This section identifies which of 11 crystals that contain scandium has a volume per atom of 14.7 Å³, within 0.2 Å³. The volume per atom is calculated for one candidate at a time with PBE in VASP. The candidates and their previously known mean atomic mass are as follows.

| candidate | mean atomic mass (u) |
|---|---|
| CuScO2 (P3m1) | 35.12 |
| YSc2Cr9 (R-3m) | 53.90 |
| ScInO3 (Cm) | 41.55 |
| ScPb2AsO6 (Fm-3m) | 63.03 |
| YScTaNbO8 (C2) | 44.64 |
| ScAl2InN4 (Pm) | 33.72 |
| Sc4Ga6Ni7 (Im-3m) | 59.35 |
| Sc2FeNiO6 (R3) | 30.04 |
| ScCr4Sb2 (P4_2nm) | 70.92 |
| ScGa2Mo (Pmm2) | 70.09 |
| LaSc2AlO6 (R3) | 35.18 |

For crystals that contain scandium, previous results show a larger volume per atom in most cases where the mean atomic mass is higher. This relation directs the search.

1. For the first candidate, ScAl2InN4, the calculation gives 12.9 Å³.
2. As the result falls short of the target, the next candidate has a higher mean atomic mass. This is ScInO3, at 41.55 u, which gives 13.0 Å³.
3. Since the result is too low, YSc2Cr9 is chosen next for its higher mean atomic mass (53.90 u). Its calculation yields 14.8 Å³.

The result matches the target of 14.7 Å³ within the tolerance, so this is the crystal that was looked for.